Here the aim is to find, among 15 crystals of space group I-4m2, one with a band gap of 1.19 eV, within 0.10 eV. The calculations use r2SCAN in GPAW and cover one candidate at a time. The geometry of each crystal was relaxed beforehand, using PBE. The following table gives the mean atomic mass of every candidate. This property is known in advance.

| candidate | mean atomic mass (u) |
|---|---|
| Al3BiSb2 | 88.9 |
| GeSn3C2 | 75.5 |
| YNbO4 | 41.0 |
| NbSi2BiO8 | 40.5 |
| HfTiSi2O8 | 34.2 |
| TiSnS4 | 49.1 |
| ZrNiRuSi2 | 61.4 |
| Ga3BiAs2 | 94.7 |
| HfSi2SnO8 | 40.1 |
| CaFeCoBi2 | 114.6 |
| Cd2HgTe2Se | 126.6 |
| ZrNiMoSi2 | 60.4 |
| Sc2GeSe4 | 68.3 |
| GaCu2IN2 | 58.6 |
| ZrHfO4 | 55.6 |

Among crystals of space group I-4m2, the mean atomic mass and the band gap mostly move in opposite directions. So a higher mean atomic mass points to a smaller band gap. This guides the next choice. First, CaFeCoBi2 is calculated. The result is 0.00 eV. The value is too low. So the search moves to a lower mean atomic mass. The next candidate is Al3BiSb2 (88.9 u), which gives 1.15 eV. Al3BiSb2 gives 1.15 eV, which meets the target.